There are 10 crystals that contain niobium to choose from. The aim is a formation energy of −1.0933 eV/atom, within 0.0400 eV/atom. Candidates are calculated one after the other with r2SCAN in GPAW. The table below gives the volume per atom of each candidate, taken from earlier calculations.

```
candidate   structure  volume per atom (Å³)
NbV8MoSi6       I-42m                 13.51
TiNbC2           R-3m                 10.71
Ta3Nb5           Pmmm                 18.07
TiTaNb2Co8        R3m                 12.31
HfNbW2Mo4      P4/mmm                 16.48
Ta5Nb            R-3m                 18.60
TiNbSi4        P2_1/m                 14.61
TaNbMoP3         Amm2                 15.42
HfTiNbN3        P-3m1                 10.65
TiNbSi2Ge2         C2                 15.13
```

Among crystals that contain niobium, a larger volume per atom mostly goes with a higher formation energy. We use this to guide the search.

First, HfNbW2Mo4 is calculated. Its formation energy is −0.0817 eV/atom. The result lies above the target. We therefore turn to a crystal with a smaller volume per atom: TiNbC2, at 10.71 Å³. Its value is −0.8985 eV/atom. This is too high. The next candidate should have a smaller volume per atom. We take HfTiNbN3, with a volume per atom of 10.65 Å³. It gives −1.6394 eV/atom. This search closes without a result after three runs. Its guiding rule and the values found so far point to a volume per atom above 10.65 Å³ and below 10.71 Å³. No candidate left untried lies in that window. The best approach was −0.8985 eV/atom, for TiNbC2.